At which strain along [010] under uniaxial stress does the mean nearest-neighbour distance of FePd2Pt (Pmmm) reach 2.6813 Å, within 0.0008 Å? Calculations with SevenNet-l3i5 in SevenNet 0.13.0 answer this. Calculations are available only at the following settings: -1.6, -0.8, 0, +0.8 and +1.6 %.

A first calculation at 0 % yields 2.6762 Å. The value is below the target, but the direction is not yet known, so we try +0.8 %. This gives 2.6717 Å. A straight line through the last two runs reaches the target at about -0.91 %. The nearest available setting is -0.8 %, which gives 2.6809 Å. With this value inside the tolerance, no further runs are needed.